## Search over biaxial strain in the (001) plane for a chosen volume per atom in In3AsP2 (Cm)

This section records a search for the biaxial strain in the (001) plane that brings the volume per atom of In3AsP2 (Cm) to 26.17 Å³, with a tolerance of 0.04 Å³. All runs use GFN1-xTB in tblite 0.8.0. Calculations are available only at the following settings: -3, -2, -1 and 0 %.

The first setting tried is 0 %, and the value there is 27.03 Å³. It is known that stretching a crystal usually gives it more volume. With the current value too high, the next run therefore uses -1 % and returns 26.74 Å³. A straight line through the last two runs reaches the target at about -3.0 %. The nearest available setting is -3 %, which gives 26.19 Å³. This value is acceptable, being within the tolerance, and the search concludes with three runs in all.